We now ask at which pressure the volume per atom of CrReO6 (P4/mmm) reaches 12.29 Å³, to within 0.03 Å³, and we answer this with calculations using PBE in VASP 6.6.1. The calculations, however, can be carried out only at 0, 2.5, 5 and 10 GPa, so any answer has to come from among these settings.

Starting at 0 GPa, we obtain 12.85 Å³.

So far the result is too high. Physics tells us that pressure lowers the volume per atom, and following that hint we move to 5 GPa, where the value comes out at 12.56 Å³.

A straight line through the last two runs reaches the target at about 9.7 GPa. The nearest available setting is 10 GPa, which gives 12.31 Å³.

That falls within the tolerance, so no further runs are needed, and the search is complete after three runs.